**Candidate search for a given refractive index at 589 nm with excitons among crystals that contain selenium**

Among 8 crystals that contain selenium, one with a refractive index at 589 nm with excitons of 3.1 ± 0.1 is sought. Each candidate is calculated in turn, using G0W0+BSE in VASP. The crystal structures were relaxed beforehand with r2SCAN. Candidates and their known mean atomic mass:

| candidate | structure | mean atomic mass (u) |
|---|---|---|
| SiSe2 | I-42d | 62.0 |
| TeSeO6 | R-3 | 37.8 |
| Mg2SeS | P-4m2 | 39.9 |
| Ca2SeS | P-4m2 | 47.8 |
| MgSe | P4_2/mnm | 51.6 |
| Al2TeSe4 | I4/m | 71.1 |
| BeSe | zinc blende | 44.0 |
| Be3CdSe4 | P-43m | 56.9 |

For crystals that contain selenium, earlier results indicate that mean atomic masses and refractive indices at 589 nm with excitons mostly rise together. Candidates are chosen accordingly. Candidate 1, SiSe2: refractive index at 589 nm with excitons 2.6. That is too low. Next comes a crystal with a higher mean atomic mass: Al2TeSe4, at 71.1 u. It gives 3.1. This crystal is the one sought. Search complete.